## Target maximum zone-centre phonon frequency without LO shift in crystals of space group P6_3/mmc that contain nitrogen

Using PBEsol in the unnamed code, the maximum zone-centre phonon frequency without LO shift is calculated for candidates from 14 crystals of space group P6_3/mmc that contain nitrogen in turn until one lies within 20.0 cm⁻¹ of 445.9 cm⁻¹. The following values of the bulk modulus come from earlier calculations on the candidates.

```
candidate,bulk modulus (GPa)
CdWN2,208
Hf2SN2,180
ZnWN2,286
Ti2SiN,196
CaCuN,109
Zr2RuN,205
Ti3GaN2,196
Hf2AlN,164
ScN,171
SrCuN,97
LuTaN2,278
MgWN2,273
YN,139
V2InN,172
```

The choice is guided by earlier results for crystals of space group P6_3/mmc that contain nitrogen: a higher maximum zone-centre phonon frequency without LO shift is mostly found where the bulk modulus is higher.

The search starts with Ti2SiN, which gives 604.6 cm⁻¹. To bring the value down, YN is calculated next, with a lower bulk modulus of 139 GPa. It yields 436.9 cm⁻¹. This crystal meets the target, which ends the search.